### Finding the strain along [11-20] under uniaxial stress that gives Zr2CN (R-3m) the wanted mean nearest-neighbour distance

This search looks for the strain along [11-20] under uniaxial stress at which the mean nearest-neighbour distance of Zr2CN (R-3m) equals 2.2861 Å, with a tolerance of 0.0008 Å. The calculations are done with PET-OMAD-S in UPET. Runs can be performed at -2.25, -1.5, -0.75 and 0 % and at no other settings.

A first calculation at 0 % yields 2.3021 Å. The value so far is too high. Since stretching a crystal usually moves its atoms apart, the next setting is -0.75 %. It gives 2.2968 Å. By a linear estimate from the two most recent runs, the target lies at about -2.26 %. At -2.25 %, the nearest available setting, the result is 2.2866 Å. This meets the tolerance. The search is complete.

For reference, the runs are tabulated below in the sequence in which they were carried out.

```
strain (%)  mean nearest-neighbour distance (Å)
0                                        2.3021
-0.75                                    2.2968
-2.25                                    2.2866
```